Strain along [001] under uniaxial stress as a control parameter for the uniaxial stress of HfSi5N8 (I-4)

At which strain along [001] under uniaxial stress does HfSi5N8 (I-4) reach a uniaxial stress of 1.204 GPa, within 0.300 GPa? We determine this by PET-MAD-S 1.6 calculations with UPET 0.3.1. Keep in mind that calculations are possible at -1.6, -0.8, +0.8 and +1.6 % and at no other settings.

At -1.6 %, the first calculation gives -2.557 GPa. Known from physics: more stretching needs more tensile stress. With the current value too low, the search moves to -0.8 % and obtains -1.348 GPa. A straight line through the last two runs reaches the target at about +0.89 %. The nearest available setting is +0.8 %, which gives 1.319 GPa. Since this value is within the tolerance, we stop here, after three runs.